Identifying a crystal with the target formation energy among crystals that contain vanadium

Which of 13 crystals that contain vanadium has a formation energy of -0.5569 eV/atom within 0.1000 eV/atom? The formation energy is calculated with PBEsol in GPAW, one candidate at a time. Previously calculated volumes per atom of the candidates are given in the table below.

| candidate | volume per atom (Å³) |
|---|---|
| VSnPbC (P3m1) | 20.1 |
| TiVSi (half-Heusler) | 17.4 |
| TiV2C (Cmcm) | 11.3 |
| YVO3 (Imma) | 11.1 |
| ZrVWC2 (R3m) | 12.0 |
| V3Mo (P4/mmm) | 13.6 |
| TiVO4 (Cmmm) | 10.1 |
| V3WSi2Ge2 (Pm) | 13.9 |
| VWSi2Ge2 (Amm2) | 13.9 |
| HfV (WC type) | 17.9 |
| TiVO3 (cubic perovskite) | 11.0 |
| VCo6Si6 (P6/mmm) | 11.3 |
| Ti3VN4 (Pm-3m) | 9.1 |

For crystals that contain vanadium, earlier results indicate that the formation energy is mostly higher where the volume per atom is larger. This guides the choice. The search begins with TiVO4, with a formation energy of -2.6979 eV/atom. Since the result is too low, we turn to a larger volume per atom and take TiVSi (17.4 Å³). It gives 0.4431 eV/atom. Since the result is too high, we turn to a smaller volume per atom and take V3WSi2Ge2 (13.9 Å³). It gives -0.2231 eV/atom. From the last two results, a straight line suggests a volume per atom of about 12.1 Å³. ZrVWC2, with 12.0 Å³, is nearest among the rest and gives -0.4234 eV/atom. A linear estimate from the last two results places the target at a volume per atom of about 10.7 Å³. The closest remaining candidate is TiVO3, at 11.0 Å³, which gives -1.9456 eV/atom. The value falls short of the target, so VCo6Si6, with a larger volume per atom of 11.3 Å³, comes next and gives -0.5655 eV/atom. This crystal matches the target of -0.5569 eV/atom within tolerance and is the one sought, found after six runs.